Finding the biaxial strain in the (001) plane at which La2MgNi2 (P4/mbm) reaches a target volume per atom

This search varies the biaxial strain in the (001) plane for La2MgNi2 (P4/mbm) until its volume per atom comes within 0.03 Å³ of 22.01 Å³. Each run uses PBEsol in VASP. Runs are possible only at -1, 0, +1 and +2 %.

Starting at -1 %, the calculation returns 21.48 Å³. The value so far is too low. Since stretching a crystal usually gives it more volume, the next run uses +1 %. It gives 21.85 Å³. The linear estimate from the last two runs is about +1.9 %. We run at +2 %, the closest available setting, and get 22.02 Å³. This meets the target of 22.01 Å³ within the tolerance, and the search stops.